# A screen of crystals that contain hafnium for a chosen mean nearest-neighbour distance

Which of 11 crystals that contain hafnium has a mean nearest-neighbour distance of 1.87 Å, within 0.02 Å? The mean nearest-neighbour distance is calculated for one candidate at a time with PBEsol in VASP.

Each candidate's mean atomic mass is already known. The table below lists these values.

| candidate | structure | mean atomic mass (u) |
|---|---|---|
| BaSrHfNbO6 | F-43m | 59.2 |
| ZrHf3SiCN2 | P1 | 86.9 |
| ZrHfCr2C2N2 | P3m1 | 53.2 |
| ZrHfCo4Si4 | P4/mmm | 61.8 |
| Zr3HfSe8 | P-4m2 | 90.3 |
| BaHfAl6Ni4 | P6/mmm | 59.4 |
| Hf4TiTa5Si6 | P3 | 114.7 |
| Ca2HfNbO6 | P4/mmm | 44.8 |
| Hf3MoC4 | Pm-3m | 84.9 |
| Hf2Ta3O10 | C2/m | 70.7 |
| HfGeO4 | Pc | 52.5 |

For crystals that contain hafnium, earlier results indicate that the mean nearest-neighbour distance is mostly larger where the mean atomic mass is higher. The search uses this to decide which candidate to try.

The first calculation is for Hf2Ta3O10. Its mean nearest-neighbour distance comes out as 2.11 Å.

Because the value is too high, the search turns to HfGeO4, which has a lower mean atomic mass (52.5 u). The calculation gives 1.87 Å.

That meets the target of 1.87 Å within the tolerance, and the search stops after two runs.